The aim here is to find the biaxial strain in the (001) plane at which LiGa2Ir (Heusler) has a volume per atom of 13.674 Å³, within 0.010 Å³, using r2SCAN calculations in VASP 6.6.1. The workflow supports runs at the following settings only: -3, -1.5, 0, +1.5 and +3 %.

Starting at 0 % gives a value of 13.704 Å³. Because stretching a crystal usually gives it more volume and the current value is too high, the workflow selects -3 % as the next setting. It returns 13.635 Å³. Drawing a straight line through the two most recent points suggests about -1.3 %. The closest setting that can be used is -1.5 %, yielding 13.653 Å³. No setting meets the tolerance. The target of 13.674 Å³ lies between the results for the neighbouring settings -1.5 % and 0 %, but neither is close enough. The nearer is -1.5 %, at 13.653 Å³. A straight line between the two results reaches the target at about -0.9 %.